# The share of Cl replaced by Br required for a target Debye temperature in SrHCl (P4/nmm)

At which share of Cl replaced by Br does SrHCl (P4/nmm) attain a Debye temperature of 280 K, to within 3 K? This was determined from PBEsol calculations performed with VASP. Calculations are available only at the following settings: 0, 25, 50, 75 and 100 %.

The first run, at 100 %, gives 272 K.

The first run used the extreme setting and returned a value that was too low. This left settings on a single side of it, of which 50 % was tried next. The result was 289 K.

Drawing a straight line through the two most recent runs gives an estimate of about 76 %. The nearest setting available is 75 %, which yields 280 K.

With the target of 280 K reproduced within the tolerance, the search is complete.

The calculations described above are listed in the following table in the order in which they were performed.

| share replaced (%) | elastic Debye temperature (K) |
|---|---|
| 100 | 272 |
| 50 | 289 |
| 75 | 280 |